The task is to find the share of Zn replaced by Mg at which the lattice parameter b of Zn3Al2Si3N8 (Pm) reaches 3.0457 Å, within 0.0010 Å. This is answered by calculations with LDA in CP2K. Only the settings 0, 33.3, 66.7 and 100 % are available for the runs.

The initial calculation at 33.3 % yields 3.0278 Å. This value is too low. Since a single run does not show in which direction to move, a second run is made at 0 %. It gives 3.0200 Å.

Since the last step went the wrong way, 100 %, on the opposite side, is tried next. The result is 3.0451 Å. This is within the tolerance, and the search ends here.